The task is to find which of 14 crystals that contain copper has an elastic constant C12 of 25.70 GPa, within 6.00 GPa. We calculate the elastic constant C12 one candidate at a time with PBEsol in VASP. For each candidate, the volume per atom is known from earlier calculations and appears in the following table.

| candidate | structure | volume per atom (Å³) |
|---|---|---|
| CuAgRhIr | P3m1 | 14.01 |
| MgCuP | P4/nmm | 14.79 |
| ScCuS2 | P3m1 | 17.56 |
| TiCu4Ir | F-43m | 12.31 |
| Cu3P | P6_3/mmc | 12.26 |
| InCu3 | Cu3Au type | 13.65 |
| TiAlCu | I4mm | 14.09 |
| CuPd2Sn | P4/mmm | 15.08 |
| BaCu2O2 | I4_1/amd | 16.30 |
| GaIn2Cu3O6 | P-3m1 | 12.77 |
| CuSbN2 | I-42d | 13.19 |
| ScCuSe2 | R-3m | 24.35 |
| KCu4S3 | P4/mmm | 16.74 |
| TlCuSe2 | I-42d | 25.17 |

Within crystals that contain copper, a larger volume per atom mostly means a lower elastic constant C12, as earlier results show. This trend steers the selection.

Starting with TiCu4Ir, we obtain 143.40 GPa. Above target. Next comes ScCuSe2, with a larger volume per atom (24.35 Å³), and the result is 27.27 GPa. The result lies within the tolerance, so this is the crystal we look for, found after two runs.